The aim was to find the share of In replaced by Al at which the band gap of In2O3 (R-3c) reached 1.213 eV, within 0.200 eV. Calculations with RPBE in Quantum ESPRESSO were used to answer this. Before these calculations, the structures had been relaxed with PBE. Only the settings 0, 25, 50, 75 and 100 % were available for the runs.

The first run, at 75 %, gave 3.626 eV. Being too high, the first result alone did not indicate which way to move. A second run at 25 % gave 1.702 eV. Continuing in the same direction, the next run was made at 0 %. The result was 1.092 eV. With the result within the tolerance around the target of 1.213 eV, the search was complete after three runs. By interpolation, 1.213 eV exactly would lie at about 5.0 %.

The complete set of runs, in the order they were submitted, is given in the table that follows.

\begin{tabular}{lr}
\hline
share replaced (\%) & band gap (eV) \\
\hline
75 & 3.626 \\
25 & 1.702 \\
0 & 1.092 \\
\hline
\end{tabular}